# Tuning the mean nearest-neighbour distance of PbTe (rock salt) through the share of Pb replaced by Sn

For PbTe (rock salt), we look for the share of Pb replaced by Sn that brings the mean nearest-neighbour distance to 3.166 Å, allowing a deviation of 0.004 Å, and we do so by running r2SCAN+rVV10 calculations in the unnamed code. The calculations, however, can be carried out only at 0, 25, 50, 75 and 100 %, so any answer has to come from among these settings.

The first run, at 75 %, gives 3.186 Å. Since the result is too high and one point does not reveal the direction, we try 25 % next and obtain 3.226 Å. By a linear estimate from the last two runs, the target should lie at about 100 %. The run at 100 %, the nearest setting available, gives 3.165 Å. Since this is within the tolerance of the target, the search ends at this point.